A linear thermal expansion coefficient at 300 K of 13.3 ×10⁻⁶/K, to within 0.6 ×10⁻⁶/K, is sought among 11 crystals of the CsCl type. One candidate at a time is calculated with PET-OMAD-S in UPET. The bulk modulus of each candidate is known from earlier calculations and is listed in the following table.

| candidate | bulk modulus (GPa) |
|---|---|
| GaRh | 188 |
| BaZn | 23 |
| ScNi | 111 |
| BaCd | 23 |
| TaW | 232 |
| HfRu | 196 |
| ScRh | 139 |
| InRh | 157 |
| YMg | 41 |
| BePd | 174 |
| AlRh | 190 |

In earlier results for crystals of the CsCl type, the bulk modulus and the linear thermal expansion coefficient at 300 K mostly change in opposite directions: a higher bulk modulus is accompanied by a smaller linear thermal expansion coefficient at 300 K. The choice of candidates follows this trend.

The search is begun with BaCd, for which 21.2 ×10⁻⁶/K is obtained.

As the value lies above the target, ScRh is selected, having a higher bulk modulus of 139 GPa. It gives 10.1 ×10⁻⁶/K.

A straight line through the last two results puts the target at a bulk modulus of about 106 GPa. Of the remaining candidates, ScNi comes nearest (111 GPa) and gives 13.0 ×10⁻⁶/K.

This is the crystal that was sought, and the search ends after three runs.